Among 16 crystals of space group P6/mmm, which one has a mean nearest-neighbour distance equal to 3.0708 Å, to within 0.0400 Å? We answer this by calculating the mean nearest-neighbour distance of candidates in turn, using PET-OMAD-S in UPET.

The known mean atomic masses of the candidates are these.

```json
[
  {"candidate": "MoSeO6", "mean atomic mass (u)": 33.86},
  {"candidate": "Sb", "mean atomic mass (u)": 121.76},
  {"candidate": "MgCo6Ge6", "mean atomic mass (u)": 62.59},
  {"candidate": "WSe3", "mean atomic mass (u)": 105.19},
  {"candidate": "BaSrGa10", "mean atomic mass (u)": 76.85},
  {"candidate": "YZn4Au", "mean atomic mass (u)": 91.23},
  {"candidate": "TaB2", "mean atomic mass (u)": 67.52},
  {"candidate": "CaHg5", "mean atomic mass (u)": 173.84},
  {"candidate": "BaHfIr6Si4", "mean atomic mass (u)": 131.79},
  {"candidate": "ZrP2", "mean atomic mass (u)": 51.06},
  {"candidate": "TaSi2", "mean atomic mass (u)": 79.04},
  {"candidate": "LuCo3B2", "mean atomic mass (u)": 62.23},
  {"candidate": "YRu3B2", "mean atomic mass (u)": 68.96},
  {"candidate": "LaZn3Si2", "mean atomic mass (u)": 65.20},
  {"candidate": "GaRu3Ge2", "mean atomic mass (u)": 86.37},
  {"candidate": "NaAu5", "mean atomic mass (u)": 167.97}
]
```

Earlier results for crystals of space group P6/mmm show that those with a higher mean atomic mass mostly have a larger mean nearest-neighbour distance. We use this to guide the choice. We begin with MoSeO6, and its mean nearest-neighbour distance is found to be 1.8356 Å. Too low, so a higher mean atomic mass is wanted. We take CaHg5 (173.84 u), which yields 3.0314 Å. This is the crystal we were looking for, so the search ends here.